For TiMoSi2 (Pmn2_1), the shear strain between [001] and [100] is sought at which the mean nearest-neighbour distance equals 2.4808 Å within 0.0010 Å. All runs use PBEsol in GPAW 26.7.0. The data cover the settings 0, +1.5, +3 and +4.5 % and no others.

Starting at 0 % yields 2.5033 Å. Too high a value at the very first setting, which lies at one end of the range, leaves settings on one side only. Of these, +1.5 % is tried next and gives 2.4958 Å. Drawing a straight line through the two latest results puts the target near +4.5 %. At +4.5 %, the nearest setting, the result is 2.4803 Å. With that, the result lies within the tolerance, and the search stops after three runs.